Finding the thickness of a hydrogen-capped film with (110) faces that gives SiC (zinc blende) a target ionisation energy

For SiC (zinc blende), the thickness of a hydrogen-capped film with (110) faces is varied until the ionisation energy comes to 5.266 eV within 0.007 eV. Runs use GPAW with LDA. All calculations use structures relaxed earlier with PBEsol. The available settings are 4.6, 6.2, 7.7 and 9.3 Å. Runs at other settings are not possible.

Run 1 at 4.6 Å: 5.406 eV. Result of the first run, at the edge of the range: too high. The search therefore moves to the only side left and runs 6.2 Å, obtaining 5.327 eV.

Not far enough yet. The run at 9.3 Å, further in the same direction, gives 5.262 eV. With this result inside the tolerance, the search for 5.266 eV is complete.

The following table gives every run in order of execution.

```
thickness (Å),ionisation energy (eV)
4.6,5.406
6.2,5.327
9.3,5.262
```